It is to be determined at which pressure the Drude plasma energy of MoSi2 (I4/mmm) is 2.50 eV, with a tolerance of 0.01 eV. PBEsol calculations in VASP are used for this. Runs are possible at 0, 3, 6, 9 and 12 GPa and at no other settings.

A first run was made at 9 GPa, giving 2.55 eV. The result is too high. Since one run does not show which way to go, a second run was made at 3 GPa, giving 2.46 eV. Drawing a straight line through the last two results gives about 5.7 GPa for the target. At 6 GPa, the nearest setting available, 2.50 eV was found. As the target is reached within the tolerance, the search is stopped. Three runs were made in all.